# Which of the crystals that contain germanium has the wanted density

I searched 14 crystals that contain germanium for a density of 6.0 g/cm³, allowing 0.2 g/cm³ either way, calculating one candidate at a time with SevenNet-0 in SevenNet 0.13.0. Each candidate is listed below with its mean atomic mass, known in advance.

| candidate | mean atomic mass (u) |
|---|---|
| ZrGeO4 (Pmmm) | 38.0 |
| SiGeSn2O8 (I-4m2) | 38.8 |
| Si2GeSnO8 (Pm) | 31.3 |
| GeSn3Te4 (Pm-3m) | 117.4 |
| Pd8SiGe3 (P-6m2) | 91.4 |
| ZrHfGe2O6 (Pmm2) | 51.1 |
| BaGeO3 (cubic perovskite) | 51.6 |
| Si13Ge3 (Cm) | 36.4 |
| Si2GeSnO8 (P2/m) | 31.3 |
| Mg2Ge (P6_3/mmc) | 40.4 |
| Fe6Si3Ge2Sn (P3m1) | 56.9 |
| Si3Ge2 (Cm) | 45.9 |
| Si5Ge (P3m1) | 35.5 |
| NiRuSiGe (P4mm) | 65.1 |

Earlier results show that, among crystals that contain germanium, a higher mean atomic mass mostly goes with a higher density. This guided which candidate I tried next.

The search began with Mg2Ge, which gave a density of 3.4 g/cm³.

To bring the value up, I turned to a crystal with a higher mean atomic mass. That was NiRuSiGe, at 65.1 u, which gave 8.5 g/cm³.

A straight line through the last two results puts the target at a mean atomic mass of about 53.0 u. Of the candidates left, BaGeO3 comes nearest with 51.6 u, and it gave 6.8 g/cm³.

A linear estimate from the last two results points to a mean atomic mass of about 45.2 u. Among those left, Si3Ge2 with 45.9 u comes closest, and its result was 3.5 g/cm³.

The last two results place the target at a mean atomic mass of about 50.2 u on a straight line. Nearest among the remaining crystals is ZrHfGe2O6 (51.1 u), which gave 6.0 g/cm³.

This crystal is the one I was looking for, so the search ends here.